Using PBEsol in Quantum ESPRESSO, we look for the biaxial strain in the (001) plane that brings the volume per atom of Si3N4 (I-43d) to 9.80 Å³, within 0.01 Å³. We're limited here, because the only settings available for a run are 0, +1, +2 and +3 %.

Our opening run at 0 % yields 9.62 Å³.

What we have so far is too low. Physics helps here: stretching a crystal usually gives it more volume. Following that, the next setting is +2 %, and it gives 9.79 Å³.

This lands close enough to 9.80 Å³, so we are done after two runs.